Which of these 12 crystals of three elements has an effective electron mass of 0.29 mₑ, within 0.03 mₑ? I calculate the effective electron mass one candidate at a time, with PBE in VASP. From previous calculations, the candidates have the following band gaps:

| candidate | structure | band gap (eV) |
|---|---|---|
| CsSrI3 | P1 | 3.65 |
| K3PS4 | I-42m | 2.56 |
| Ga3InN4 | R3m | 0.45 |
| Y3Ga2N5 | R-3m | 0.57 |
| K3PBr6 | Fm-3m | 2.54 |
| Mg7ZnO8 | P2/m | 3.61 |
| RbAgSe | half-Heusler | 0.40 |
| ZrGe2O6 | C222 | 4.03 |
| HfPbO3 | P4/mbm | 2.25 |
| ZrHf3O8 | C222 | 4.24 |
| Rb3NaH4 | Fmm2 | 2.72 |
| LuNbO4 | P2/c | 3.40 |

Previous results for crystals of three elements link band gap and effective electron mass. Those with a larger band gap mostly have a larger effective electron mass, and I choose on that basis.

K3PBr6 comes first. It gives 0.51 mₑ. That is above the target. Next is HfPbO3, with a smaller band gap of 2.25 eV. Result: 0.29 mₑ. That is the crystal sought. I needed two runs to find it.